### Selecting by net spin moment per atom among films that contain cobalt

My question here is which of 12 films that contain cobalt reaches a net spin moment per atom of 0.96 μB, with a tolerance of 0.08 μB. I answered it by calculating candidates one after another with LDA in GPAW 26.7.0. The crystal structures used here had previously been relaxed with PBEsol.

The table below gives the density of states near the Fermi level for each candidate, as obtained in earlier calculations.

\begin{tabular}{lrrr}
\hline
candidate & crystal structure & film & DOS within 0.2 eV of the Fermi level (states/eV per atom) \\
\hline
CoNiPt(0001) & – & 12 Å, Pt at the surface & 1.15 \\
SrCo2As2(101) & I4/mmm & 3.7 Å & 1.05 \\
CoNi(110) & P4/mmm & 10.3 Å & 1.30 \\
Co2Cu3(001) & Immm & 18.9 Å & 0.93 \\
TiCoCu(001) & – & 9 Å, Co at the surface & 1.02 \\
FeCo2(11-20) & P-6m2 & 4.9 Å & 1.17 \\
VCo2Si3(111) & – & 12 Å, V at the surface & 0.45 \\
FeCoMoB4(001) & – & 12 Å, Fe at the surface & 0.42 \\
Co2Pd3(111) & – & 11 Å, Co at the surface & 1.27 \\
AlCoCuW(110) & P4mm & 5.9 Å & 1.07 \\
TiCo2Sn(110) & Heusler & 8.5 Å & 0.90 \\
Fe3Co(010) & Cmmm & 4.0 Å & 1.03 \\
\hline
\end{tabular}

In earlier results for films that contain cobalt, the density of states near the Fermi level and the net spin moment per atom have mostly risen together, a higher density of states near the Fermi level going with a larger net spin moment per atom. I follow this trend in picking the next candidate. I began with CoNi(110), for which the net spin moment per atom comes out as 1.19 μB. Since the value exceeds the target, the next candidate should have a lower density of states near the Fermi level. I chose Co2Pd3(111) (1.27 states/eV per atom) and obtained 0.98 μB. This is the crystal I was looking for, so the search ends here, after two runs.